At which biaxial strain in the (001) plane does the volume per atom of Pb7Te6Se (C2/m) come to 32.4 Å³, within 0.1 Å³? I used PBEsol calculations in VASP to find out. My runs can be set up at -0.8, 0, +0.8 and +1.6 % and nowhere else.

The first run, at 0 %, gives 32.7 Å³. The current value is too high. From physics, stretching a crystal usually gives it more volume. The next setting is therefore -0.8 %, and there the value is 32.4 Å³. I accepted this value, since it lies within the tolerance, and made no further runs.